Searching crystals that contain gallium for a given band gap

The task in this entry is to find, among 13 crystals that contain gallium, one whose band gap is 0.37 eV within 0.06 eV. Each candidate is calculated separately with PBE in Quantum ESPRESSO.

The formation energy of each candidate is known from earlier calculations and is listed below.

```
candidate    structure  formation energy (eV/atom)
YGaN2           P4/mmm                     −0.6311
Ga5AsP4           Imm2                     −0.4086
Li2GaInO4       C222_1                     −1.8431
GaInAsN             Pm                      0.0031
Sc5Ga2InN8          P1                     −1.1308
YGa5Co          P4/mmm                     −0.4580
Ga3In3As2P4         Cm                     −0.2989
Al2GaIn4Sb7        R3m                     −0.1225
Al4GaSb2As3        R3m                     −0.3171
AlGaIn2Sb4        P3m1                     −0.1179
Sc4AlGaN6         Pmmm                     −1.4035
Ga3InP4          P-43m                     −0.3625
Al2Ga6P7N           Pm                     −0.4127
```

Earlier results for crystals that contain gallium show that those with a higher formation energy mostly have a smaller band gap, and I use this to guide the choice.

Ga3InP4 comes first and gives 1.04 eV. Too high. I therefore pick AlGaIn2Sb4, whose formation energy is higher at −0.1179 eV/atom, and obtain 0.00 eV. From the last two results, a straight line points to a formation energy of about −0.2049 eV/atom. I take Al2GaIn4Sb7, whose formation energy of −0.1225 eV/atom is the closest remaining, and get 0.00 eV. Since the result lies below the target, I choose a candidate with a lower formation energy. It is Al4GaSb2As3 (−0.3171 eV/atom), and the result is 0.35 eV. This is the crystal I was looking for.